Using UPET 0.3.1 at the PET-OMat-S level, I search for the biaxial strain in the (001) plane that brings the density of FeCoNi2 (Pmm2) to 8.85 g/cm³, with a tolerance of 0.01 g/cm³. For this question I was limited to -3, -2, -1 and 0 %.

I start at -3 % and obtain 9.07 g/cm³.

At this point my result was too high. It is known that stretching a crystal usually lowers its density, so the next setting I chose was -1 %, and it yielded 8.85 g/cm³. This matches the target of 8.85 g/cm³ within the tolerance, so I stopped the search after two runs.